Finding a crystal with a chosen electron–phonon coupling constant among crystals of space group Cmmm

There are 12 crystals of space group Cmmm to choose from. The target is an electron–phonon coupling constant of 0.664, with a tolerance of 0.020. The candidates are calculated one after another with r2SCAN in the unnamed plane-wave code.

The table below lists the Fermi velocity of each candidate. These values come from earlier calculations.

| candidate | mean Fermi velocity (×10⁵ m/s) |
|---|---|
| Cu3Ag | 10.381 |
| Nb3Pd | 4.781 |
| Nb3Au | 4.653 |
| AgAu3 | 12.557 |
| NbCo2Mo | 4.363 |
| Pt3Rh | 3.413 |
| RuW | 4.924 |
| CuAu3 | 11.434 |
| TaNb | 5.546 |
| NiCu3 | 4.810 |
| CuPt3 | 5.321 |
| TaW | 6.518 |

Earlier results for crystals of space group Cmmm show a trend. Those with a higher Fermi velocity mostly have a smaller electron–phonon coupling constant. We use this to guide the choice.

The first candidate is CuAu3. Its electron–phonon coupling constant comes out as 0.258.

This result is too low. So the next candidate should have a lower Fermi velocity. I chose TaW, with a Fermi velocity of 6.518 ×10⁵ m/s. It gives 0.448.

This is too low. The next choice is NbCo2Mo, which has a lower Fermi velocity of 4.363 ×10⁵ m/s. Its result is 0.668.

This crystal meets the target. No further candidates need to be checked.